This section searches 11 films with (110) faces for a surface energy of 0.290 J/m², with a tolerance of 0.050 J/m². The calculations use PET-OMat-S+D3(BJ) in UPET 0.3.1 and proceed candidate by candidate.

For each candidate, the mean nearest-neighbour distance is already known from previous calculations. The table below shows these values.

| candidate | crystal structure | film | mean nearest-neighbour distance (Å) |
|---|---|---|---|
| CuInS2(110) | I-42d | 3.9 Å | 2.3143 |
| HgS(110) | zinc blende | 6.2 Å | 2.5188 |
| HfSiO4(110) | I4_1/amd | 9.4 Å | 1.7215 |
| InAgS2(110) | I-42d | 4.1 Å | 2.4375 |
| InSb(110) | zinc blende | 14.1 Å | 2.8341 |
| Hf2InPt2Sb(110) | I-42d | 8.9 Å | 2.6861 |
| RbBr(110) | CsCl type | 11.5 Å | 3.5450 |
| InAgSe2(110) | I-42d | 4.3 Å | 2.5643 |
| In2Ge2O7(110) | C2/m | 16.0 Å | 1.8369 |
| RhSb3(110) | Im-3 | 3.3 Å | 2.5466 |
| NaI(110) | rock salt | 4.5 Å | 3.0382 |

Among films with (110) faces, a larger mean nearest-neighbour distance has in earlier results mostly gone together with a lower surface energy. The search draws on this tendency. For HfSiO4(110), the first candidate, the calculation yields 1.568 J/m². Since the value is too high, the next candidate should have a larger mean nearest-neighbour distance. For InSb(110) (2.8341 Å), the result is 0.530 J/m². A straight line through the last two results puts the target at a mean nearest-neighbour distance of about 3.0913 Å. Among the remaining candidates, NaI(110) comes nearest with 3.0382 Å, and it gives 0.288 J/m². This meets the target of 0.290 J/m² within the tolerance. The crystal sought has been found after three runs.